The question addressed here is the biaxial strain in the (0001) plane needed for the volume per atom of SiC (R3m) to reach 9.800 Å³ within 0.030 Å³. It is answered by Tersoff calculations run in LAMMPS. Calculations are available only at -1.5, -0.75, 0, +0.75 and +1.5 %.

Beginning at 0 %, the calculation returns 10.085 Å³.

It is known that stretching a crystal usually gives it more volume. Given a result that is too high, the search continued with -0.75 %, which gave 9.949 Å³.

A straight line through the last two runs reaches the target at about -1.57 %. The nearest available setting is -1.5 %, which gives 9.814 Å³.

This satisfies the tolerance around the target 9.800 Å³, and the search concludes after three runs.

The following table summarises every run discussed above, listed in the order of execution.

```
strain (%)	volume per atom (Å³)
0	10.085
-0.75	9.949
-1.5	9.814
```